Which of the crystals that contain magnesium has the wanted shear modulus

This search goes through 10 crystals that contain magnesium for a shear modulus of 27.0 GPa, within 2.0 GPa. PET-MAD-S 1.6 calculations in UPET 0.3.1 treat one candidate at a time.

Each candidate's volume per atom is already known from earlier calculations, as listed below.

\begin{tabular}{lr}
\hline
candidate & volume per atom (Å³) \\
\hline
Mg6Al3BS12 (Pm) & 20.0 \\
Mg4SiGe3N8 (P1) & 11.5 \\
Mg2ZnCdSe4 (Cm) & 25.9 \\
MgHgTeSe (R3m) & 31.1 \\
Mg3Zn2CdSe3S3 (Cm) & 23.7 \\
MgCd3O4 (Pm-3m) & 12.3 \\
Mg2Zn3Te4S (Cm) & 28.3 \\
Mg5TeS4 (R3m) & 24.6 \\
MgSnCS (R3m) & 20.5 \\
SrCaMg4 (P6\_3mc) & 30.4 \\
\hline
\end{tabular}

For crystals that contain magnesium, earlier results link a larger volume per atom to a lower shear modulus in most cases, which helps pick the next candidate.

First: MgHgTeSe. Result: 14.5 GPa.

Since the value is too low, Mg2Zn3Te4S is tried next for its smaller volume per atom of 28.3 Å³. It gives 19.9 GPa.

The last two results, joined by a straight line, reach the target at a volume per atom of about 24.6 Å³. Of those left, Mg5TeS4 (24.6 Å³) is closest. It gives 19.4 GPa.

Contrary to the guide, Mg5TeS4 moves the result away from the target. Other factors besides the volume per atom matter here. The search continues. Since the value is too low, Mg3Zn2CdSe3S3 is tried next for its smaller volume per atom of 23.7 Å³. It gives 22.2 GPa.

The result falls short of the target, so a crystal with a smaller volume per atom follows. MgSnCS, with 20.5 Å³, gives 25.1 GPa.

A match. Search finished after five runs.